Objective: the biaxial strain in the (001) plane at which KMgF3 (cubic perovskite) has a volume per atom of 12.85 Å³, to within 0.03 Å³. Method: PBEsol as implemented in VASP 6.6.1. Calculations are available only at the following settings: 0, +1, +2 and +3 %.

The search starts at 0 %, giving 12.65 Å³.
It is known that stretching a crystal usually gives it more volume. As the value so far is too low, the search moves to +1 %, which gives 12.83 Å³.
This agrees with the target within the tolerance. The search ends after two runs.